### Finding a target ionisation energy among films that contain arsenic

Which of 13 films that contain arsenic has an ionisation energy of 5.10 eV, within 0.03 eV? The ionisation energy is calculated with PBE+D3(BJ) in GPAW 26.7.0, one candidate at a time. A separate relaxation with PBEsol gave the crystal structures used here.

The table below gives the band gap of every candidate. These values come from earlier calculations.

| candidate | crystal structure | film | band gap (eV) |
|---|---|---|---|
| GaInAsN(11-20) | P3m1 | 3.7 Å | 1.985 |
| AlInAsP(11-20) | R3m | 8.1 Å | 1.331 |
| AlIn2SbAs2(11-20) | P3m1 | 8.7 Å | 0.991 |
| Ga2InAs2P(100) | I-4m2 | 4.0 Å | 1.256 |
| Cd2AsBr(11-20) | P3m1 | 8.3 Å | 0.387 |
| Al5AsP4(100) | I-4 | 4.4 Å | 0.177 |
| Al2InAsP2(100) | Imm2 | 4.0 Å | 1.981 |
| GaAlAs2(11-20) | R3m | 10.0 Å | 0.745 |
| Al4AsP3(010) | Cm | 3.9 Å | 2.150 |
| AlGa4InAs2P4(010) | Cm | 17.8 Å | 0.823 |
| Ga2AsP(010) | Cm | 5.9 Å | 0.954 |
| Ga3InAs2P2(010) | Cm | 10.0 Å | 0.896 |
| Cd2AsCl(11-20) | R3m | 8.8 Å | 0.878 |

Among films that contain arsenic, earlier results link a larger band gap to a higher ionisation energy in most cases. This guides the search.

We start with Ga2AsP(010). The calculated ionisation energy is 5.46 eV.

Since the result is too high, Cd2AsBr(11-20) comes next. Its band gap of 0.387 eV is smaller. The calculation gives 4.85 eV.

A linear estimate from the last two results points to a band gap near 0.619 eV. The closest remaining candidate is GaAlAs2(11-20) (0.745 eV). Its result is 5.12 eV.

This is the crystal that was sought.